### Band gap across crystals that contain tantalum: a screening study

Using RPBE in PySCF, candidates from 10 crystals that contain tantalum are calculated one after another to find a band gap of 3.57 eV, within 0.10 eV. Relaxation of the crystal structures had been done beforehand with r2SCAN.

Already known for all candidates, the mean atomic mass is listed below.

```
candidate         structure  mean atomic mass (u)
KTaO3      cubic perovskite                  53.6
Ta2S5                I4/mmm                  74.6
Ta2S5                  P2/m                  74.6
LaY2TaO7               Cmcm                  55.4
Ta2S5                  Pbam                  74.6
Ta2S5                  C2/m                  74.6
Y3TaO7                 Cmcm                  50.9
Ta2AsP                 Imm2                 116.9
La3TaO7                Cmcm                  64.5
TaWC2                  Pmm2                  97.2
```

Earlier results for crystals that contain tantalum show that those with a higher mean atomic mass mostly have a smaller band gap, and this guides the choice.

1. Starting with Ta2S5 (P2/m), the calculation gives 0.00 eV.
2. The value lies below the target, so the search turns to a lower mean atomic mass and takes Y3TaO7, at 50.9 u. This gives 3.58 eV.

After two runs, Y3TaO7 reaches 3.58 eV and so meets the target of 3.57 eV.